For Pb5SeS4 (R-3m), a volume per atom of 27.58 Å³ is targeted, with a tolerance of 0.01 Å³. The strain along [1-100] under uniaxial stress is varied, and each setting is calculated with PBE in VASP. Runs could be carried out at -0.8, 0, +0.8 and +1.6 % and at no other setting.

The initial setting is +1.6 %. It gives 27.84 Å³. The value obtained so far was too high. It is known that stretching a crystal usually gives it more volume. The next run therefore used 0 %, on the side this points to. It gave 27.66 Å³. Following a straight line through the two latest results, the target should lie near −0.71 %. The run is made at −0.8 % and yields 27.58 Å³. The result meets the target of 27.58 Å³ within the tolerance. No further run is needed, and the search ends after three runs.

The table that follows records each run in the sequence in which it was performed.

```
strain (%)  volume per atom (Å³)
1.6                        27.84
0                          27.66
−0.8                       27.58
```